### Determination of the biaxial strain in the (001) plane at which Ir5Ru3 (Amm2) attains a prescribed mean nearest-neighbour distance

The biaxial strain in the (001) plane at which the mean nearest-neighbour distance of Ir5Ru3 (Amm2) reaches 2.6842 Å, within 0.0020 Å, is determined from calculations with PBEsol in Quantum ESPRESSO. The set of settings for which runs are possible is limited to -1.2, 0, +1.2 and +2.4 %.

Starting at 0 %, the calculation yields 2.6668 Å. Because stretching a crystal usually moves its atoms apart, and the current value is too low, the search was moved to +2.4 %. There, 2.6919 Å was obtained.

Assuming a linear dependence between the last two points, the target would be reached at about +1.7 %. At +1.2 %, the nearest setting available, 2.6850 Å is obtained. The target value, 2.6842 Å, is thus reached within the tolerance, and the search was stopped.